Calculations with r2SCAN in GPAW 26.7.0 are used to identify which of 14 crystals that contain tin reaches a Young's modulus of 103.75 GPa, within 2.00 GPa, by taking the candidates one at a time.

Earlier calculations give the formation energy of each candidate, and these values are listed in the table below.

```
candidate   structure  formation energy (eV/atom)
SiSn            P-6m2                      0.1269
SnSe        rock salt                     -0.4070
GeSnS4            I-4                     -0.4400
GeSn         wurtzite                      0.0434
Ga2CdSnAs4      I-42m                     -0.3100
GeSn             Pmma                      0.0686
CdSnP2          I-42d                     -0.1856
Sn3TeSeS         P3m1                     -0.3470
MnPd2Sn       Heusler                     -0.5219
GeSnTe2        P4/mmm                     -0.0963
LiCdPtSn        F-43m                     -0.4934
LiPd2Sn       Heusler                     -0.6386
Si3Sn            P3m1                      0.1506
GeSn             P3m1                      0.0925
```

In earlier results for crystals that contain tin, a higher formation energy has mostly been accompanied by a higher Young's modulus. We use this trend to decide which of the candidates to examine.

Our first calculation is for Sn3TeSeS, and it returns a Young's modulus of 48.06 GPa. The result falls short of the target. We therefore choose SiSn, with its higher formation energy of 0.1269 eV/atom, and the calculation gives 102.70 GPa. Because this result meets the target of 103.75 GPa within the tolerance, this crystal is the one the search was after.